Screening crystals of space group I-42m for a target effective hole mass

Out of 13 crystals of space group I-42m, we want the one with an effective hole mass of 1.89 mₑ, within 0.06 mₑ. Calculations use mBJ in VASP and treat one candidate at a time. Before the calculations, all structures were relaxed with a different method, PBE. The band gap of every candidate is already known from previous calculations. The values are collected here:

| candidate | band gap (eV) |
|---|---|
| Mg2ZnCdS4 | 3.745 |
| Al4BiSb2As | 1.283 |
| NaLaHf2O6 | 4.086 |
| TiAl2PbO6 | 1.292 |
| NaLaZr2O6 | 4.053 |
| ZrHf2SnO8 | 4.978 |
| In4As3P | 0.588 |
| SrTiAl2O6 | 2.101 |
| Al4As3P | 2.148 |
| K2Li2HfTiN4 | 3.018 |
| NaLaPb2O6 | 0.516 |
| SrZrAl2O6 | 3.832 |
| Li3PSe4 | 2.613 |

In earlier work on crystals of space group I-42m, crystals with a larger band gap mostly had a larger effective hole mass. We rely on this trend, within crystals of space group I-42m, to pick the next candidate.

The first calculation, for Li3PSe4, gives 1.28 mₑ.

As the value falls short of the target, the next candidate is chosen with a larger band gap. This is NaLaZr2O6 (4.053 eV), which yields 1.62 mₑ.

The result is below target, so ZrHf2SnO8, with a larger band gap of 4.978 eV, is next. It gives 1.89 mₑ.

That makes it the crystal we set out to find.